## Biaxial strain in the (001) plane required for a target maximum atomic spin moment in La2CoO4 (I4/mmm)

The question addressed is at which biaxial strain in the (001) plane the maximum atomic spin moment of La2CoO4 (I4/mmm) comes to 1.311 μB, within 0.010 μB. It is answered with PBEsol calculations in the unnamed code. Calculations can be carried out at -2.4, -1.2, 0, +1.2 and +2.4 % and at no other settings.

The initial calculation is performed at +1.2 % and yields 1.425 μB. The value lies above the target. To establish the direction, a further run is made at -1.2 %, which gives 1.234 μB. The last two runs, joined by a straight line, point to about -0.2 %. The nearest setting that can be used is 0 %, where 1.308 μB is found. The tolerance is met, and the search is concluded after three runs.